Maximum zone-centre phonon frequency without LO shift among crystals of three elements

The aim is to identify, among 10 crystals of three elements, a crystal whose maximum zone-centre phonon frequency without LO shift is 859.32 cm⁻¹ within 20.00 cm⁻¹. Calculations with MACE-MPA-0 in MACE are performed on one candidate at a time.

The candidates and their known values of the mean atomic mass are presented in the following table.

| candidate | structure | mean atomic mass (u) |
|---|---|---|
| TiNbMo2 | P2/m | 83.17 |
| NiPd3Ge4 | Pm | 83.56 |
| TaIrO4 | P2_1/c | 72.86 |
| LaMg2Al3 | P6/mmm | 44.74 |
| Nb3CN2 | P-6m2 | 53.12 |
| Ta5W3C8 | R-3m | 97.02 |
| MgTiO3 | P4mm | 24.03 |
| HgRu4Pb | P-6m2 | 135.34 |
| FeNi2Rh | P3m1 | 69.04 |
| Y3Zn2Ag | P4/mmm | 84.22 |

In crystals of three elements, a higher mean atomic mass has usually been associated with a lower maximum zone-centre phonon frequency without LO shift. This observation, limited to crystals of three elements, guides the order in which candidates are examined. The first candidate is TaIrO4, and its maximum zone-centre phonon frequency without LO shift comes out at 677.87 cm⁻¹. Since the value falls short of the target, the search turns to a crystal with a lower mean atomic mass, namely Nb3CN2 (53.12 u). The result is 512.31 cm⁻¹. The result for Nb3CN2 moved away from the target, contrary to the rule of thumb, which shows that the mean atomic mass does not determine the outcome alone. The search continues nonetheless. Since the value falls short of the target, the search turns to a crystal with a lower mean atomic mass, namely MgTiO3 (24.03 u). The result is 846.97 cm⁻¹. This crystal is therefore the one sought, and the search concludes.